Searching among crystals of space group P3m1 that contain nitrogen for a crystal with a given density

I search 10 crystals of space group P3m1 that contain nitrogen for a density of 6.242 g/cm³, allowing 0.090 g/cm³. One candidate at a time, I compute the density with PBEsol in VASP 6.6.1. I use the known mean atomic mass of the candidates, given in the following table.

\begin{tabular}{lr}
\hline
candidate & mean atomic mass (u) \\
\hline
ZnCdNF & 52.70 \\
B2PN & 16.65 \\
ZnSiN2 & 30.37 \\
YAlGa2N4 & 38.92 \\
In2BN3 & 47.08 \\
AlGa7N8 & 39.19 \\
TiCrN2 & 31.97 \\
V3CrMoN5 & 37.08 \\
TiTaN & 80.94 \\
In2B4Sb5N & 74.64 \\
\hline
\end{tabular}

Earlier results for crystals of space group P3m1 that contain nitrogen show that those with a higher mean atomic mass mostly have a higher density. I use this to choose the next candidate. The first candidate is B2PN. Its density is 3.181 g/cm³. Since that falls short, I pick ZnCdNF, with the higher mean atomic mass of 52.70 u. Its result is 5.955 g/cm³. Too low. I move to a higher mean atomic mass and choose In2B4Sb5N (74.64 u), which gives 6.268 g/cm³. This is the crystal I was looking for, found after three runs.